Here we look for a crystal with a volume per atom of 14.5 Å³, within 0.7 Å³, among 9 crystals of space group Pm. One candidate at a time is calculated with r2SCAN using VASP. The mean atomic mass of each candidate is already known, as listed in the table below.

```
candidate      mean atomic mass (u)
TiTaNb2O8                        45
Ni3IrSi2Ge2                      71
ZrNb3C2N2                        53
TaNb2MoAs8                       89
Si3Ge5                           56
Ag6AsPS8                         63
GaInAsN                          68
Mg2BeCd2HgTe6                   104
Sb2As2Te3Se3                    101
```

Since earlier results for crystals of space group Pm show that a higher mean atomic mass mostly comes with a larger volume per atom, the mean atomic mass gives us a hint about where to look.

To start, we calculate Ni3IrSi2Ge2 and obtain 13.3 Å³. That falls short, so the next candidate is Sb2As2Te3Se3, with a higher mean atomic mass of 101 u. Its result is 28.0 Å³. Because the result is too high, we choose TaNb2MoAs8, whose mean atomic mass of 89 u is lower. Its result is 17.9 Å³. After three runs, it is time to take stock. The rule behind the search, together with the results we have, places the wanted mean atomic mass between 71 u and 89 u. No candidate that is still untried lies in that range. Of everything computed, Ni3IrSi2Ge2 came nearest, at 13.3 Å³.